# Target band gap of KLaC2O6 (Cm) and the corresponding biaxial strain in the (001) plane

At what biaxial strain in the (001) plane does KLaC2O6 (Cm) have a band gap of 3.959 eV, within 0.004 eV? This is determined by calculation, using AM05 in SIESTA. Only the settings -1.5, 0, +1.5 and +3 % are available for calculation.

A first calculation at 0 % yields 3.988 eV. The value is above the target. With only one point the direction is unknown, so we tried -1.5 %, which gives 3.989 eV. Wrong direction: the next run was therefore at +1.5 %, on the opposite side, and gives 3.959 eV. The value falls within tolerance, which concludes the search after three runs.